Calculations with PBEsol in GPAW 26.7.0 are used to determine the strain along [111] under uniaxial stress at which the transverse strain of AlAs (zinc blende) comes to 0.21 %, within a tolerance of 0.02 %. The calculations, however, can only be carried out at -1, -0.5, +0.5 and +1 %, and at no other settings.

At −0.5 %, the initial run gives a value of 0.11 %.

The result up to this point is too low. It is known that a crystal that is stretched in one direction usually shrinks across it, so the setting has to be shifted accordingly, and with −1 % the calculation gives 0.22 %. This meets the target of 0.21 % within the tolerance, and so the search is finished.